Using PBE in Quantum ESPRESSO, I looked for the share of I replaced by Br that brings the lattice parameter a of BiSbI6 (single layer) to 7.4138 Å, to within 0.0200 Å. I should say that runs are possible at 0, 16.7, 66.7, 83.3 and 100 % and at nothing in between.

The first run, at 100 %, gave 7.3002 Å. The first run was at one end of the available settings, and its result came out too low. That leaves only the settings on one side, so the next run used 83.3 %, which gives 7.3563 Å. A straight line through the last two runs reaches the target at about 66 %. The nearest setting available is 66.7 %, which gave 7.4119 Å. This result is close enough to 7.4138 Å, so no further runs are needed. The search took three runs in total.